Using rVV10 in the unnamed plane-wave code, I calculate the bulk modulus of 9 crystals of the CdI2 type that contain selenium one at a time until one gives 54.1 GPa within 0.8 GPa.

Earlier calculations provide the volume per atom for each candidate, as follows.

\begin{tabular}{lr}
\hline
candidate & volume per atom (Å³) \\
\hline
PdSe2 & 21.05 \\
SnSe2 & 27.02 \\
PtSe2 & 21.78 \\
GeSe2 & 23.54 \\
HfSe2 & 25.77 \\
TaSe2 & 22.78 \\
ZrSe2 & 26.04 \\
MoSe2 & 21.22 \\
SiSe2 & 22.31 \\
\hline
\end{tabular}

Among crystals of the CdI2 type that contain selenium, those with a larger volume per atom have mostly shown a lower bulk modulus in earlier results. I relied on this when selecting candidates.

My first calculation is for ZrSe2 and gives 35.5 GPa. That is too low, so I take a crystal with a smaller volume per atom next: PtSe2, with 21.78 Å³. It gives 54.5 GPa. This crystal meets the target of 54.1 GPa, which ends the search.